We're looking through 11 crystals of space group Pmn2_1 for a band gap of 1.7 eV, with a tolerance of 0.2 eV. The band gap of each candidate is calculated with mBJ in VASP 6.6.1 as we go. One thing to keep in mind is that the structures were relaxed beforehand with a different method, PBEsol. Here is the mean atomic mass of each candidate, which is already known:

| candidate | mean atomic mass (u) |
|---|---|
| ZnGeN2 | 41.51 |
| OsSnO | 108.31 |
| AlBN2 | 16.45 |
| HfSnO4 | 60.20 |
| Zn3WN4 | 54.50 |
| GeSnO4 | 42.56 |
| ZrGeO4 | 37.98 |
| FeSeS | 55.63 |
| OsSnTe | 145.51 |
| OsSnS | 113.67 |
| AlHO2 | 15.00 |

Going by earlier results for crystals of space group Pmn2_1, those whose mean atomic mass is higher mostly have a band gap that is smaller. That steers the next pick.

The search opens with ZrGeO4, with a band gap of 5.8 eV.

The value is too high. A crystal with a higher mean atomic mass is taken next, OsSnO (108.31 u), and gives 0.8 eV.

This undershoots. The search turns to HfSnO4, whose mean atomic mass is lower at 60.20 u. The result is 3.8 eV.

So this is where the search ends up after three runs. From the results so far and the rule we used to steer it, the crystal we want should have a mean atomic mass between 60.20 u and 108.31 u, with 1.7 eV as the goal. None of the candidates we haven't tried yet falls inside that range. The closest result was for OsSnO, at 0.8 eV.